**Finding the pressure that brings Si7Sn (R3) to a chosen density**

This search asks which pressure gives Si7Sn (R3) a density of 3.536 g/cm³, to within 0.010 g/cm³. Each step is a PBEsol calculation in VASP 6.6.1. Only the settings 0, 1.5, 3, 4.5 and 6 GPa are available for calculation.

We start at 0 GPa and obtain 3.411 g/cm³. The value so far is too low. Since pressure raises the density, the next run moves to 1.5 GPa, which gives 3.473 g/cm³. A linear estimate from the last two results points to about 3.0 GPa. We run the closest setting, 3 GPa, and get 3.532 g/cm³. This result lies close enough to the target of 3.536 g/cm³, and the search ends after three runs.

For reference, the table gathers all of these runs in the order they happened.

| pressure (GPa) | density (g/cm³) |
|---|---|
| 0 | 3.411 |
| 1.5 | 3.473 |
| 3 | 3.532 |